Aim: find the strain along [110] under uniaxial stress at which the uniaxial stress of AgCl (rock salt) reaches -0.12 GPa, within 0.02 GPa. Calculations with MACE-MPA-0+D3(BJ) in MACE answer this. The available settings are -1.5, -0.75, +0.75 and +1.5 %. No other setting can be run.

First run at +1.5 %. Result: 0.22 GPa. Result so far: too high. From physics, more stretching needs more tensile stress. The search therefore continues with +0.75 %, which gives 0.11 GPa. The last two runs define a straight line. It meets the target near -0.82 %. The closest setting is -0.75 %, which gives -0.11 GPa. The target -0.12 GPa is met within the tolerance. The search ends here.